Which of 11 films with (0001) faces has a surface energy of 0.67 J/m², within 0.09 J/m²? We calculate the surface energy for one candidate at a time, using PBE in VASP.

Below is the mean nearest-neighbour distance of each candidate. These numbers are from earlier calculations.

| candidate | crystal structure | film | mean nearest-neighbour distance (Å) |
|---|---|---|---|
| Ag3As(0001) | P6_3/mmc | 7.2 Å | 2.9234 |
| Na3Sb(0001) | P6_3/mmc | 9.5 Å | 3.1132 |
| Ga2O3(0001) | R-3c | 4.5 Å | 1.8452 |
| CrW4(0001) | R-3m | 4.5 Å | 2.4796 |
| Al2O3(0001) | R-3c | 8.8 Å | 1.8067 |
| Rb3Bi(0001) | P6_3/mmc | 11.6 Å | 3.8395 |
| Ag(0001) | P6_3/mmc | 16.9 Å | 2.9192 |
| MgSnO3(0001) | R-3 | 19.0 Å | 2.0372 |
| NbCo3(0001) | P6_3/mmc | 6.2 Å | 2.4910 |
| HfPd3(0001) | P6_3/mmc | 11.6 Å | 2.7415 |
| Al3Pd2(0001) | P-3m1 | 20.9 Å | 2.5521 |

The choice was guided by earlier results for films with (0001) faces. In that group, those with a larger mean nearest-neighbour distance mostly have a lower surface energy. First we calculate CrW4(0001). It gives 3.64 J/m². This is too high. So we pick a crystal with a larger mean nearest-neighbour distance: Rb3Bi(0001), with 3.8395 Å. It gives 0.15 J/m². This is too low. So we pick a crystal with a smaller mean nearest-neighbour distance: Na3Sb(0001), with 3.1132 Å. It gives 0.26 J/m². That value is too low. We move to a smaller mean nearest-neighbour distance and take Ag(0001), whose mean nearest-neighbour distance is 2.9192 Å. The result is 0.71 J/m². The value is close enough to 0.67 J/m². This crystal is the answer.